The search covers 12 crystals that contain aluminium. Goal: a band gap of 0.760 eV, within 0.060 eV. Each candidate is run separately with PW91 in Quantum ESPRESSO. All crystals were relaxed with PBE first.

Known in advance, the mean atomic mass of each candidate is listed below:

```
candidate,mean atomic mass (u)
Al4C3 (R-3m),20.57
GaAl3As4 (R3m),56.29
BaLuAl4Ge4 (P2/m),71.07
AlIn4P2N3 (R3m),59.02
AlGaIn2N4 (Aem2),47.80
TaAl2 (fluorite),78.30
AlGaInSbAs2 (Pmm2),80.52
AlGaBN3 (P3m1),24.92
Al4GaIn2Sb7 (Imm2),89.97
Al3As2P (Imm2),43.63
AlCu2Ag (R-3m),65.49
Sc3Al2N5 (R-3m),25.89
```

The choice rests on earlier results for crystals that contain aluminium. There, the band gap is mostly smaller where the mean atomic mass is higher.

1. To begin, Al4GaIn2Sb7 was calculated. It gives 0.237 eV.
2. The last result is below the target, so the search moves to a lower mean atomic mass. AlGaInSbAs2, with 80.52 u, gives 0.000 eV.
3. Mean atomic mass pointed one way, but the result for AlGaInSbAs2 went the other. The rule of thumb has limits. To bring the value up, the next candidate has a lower mean atomic mass: AlIn4P2N3 (59.02 u). It returns 0.000 eV.
4. Too low. A crystal with a lower mean atomic mass comes next: AlGaIn2N4, at 47.80 u. It gives 0.794 eV.

Done in four runs: this crystal is the one that was looked for.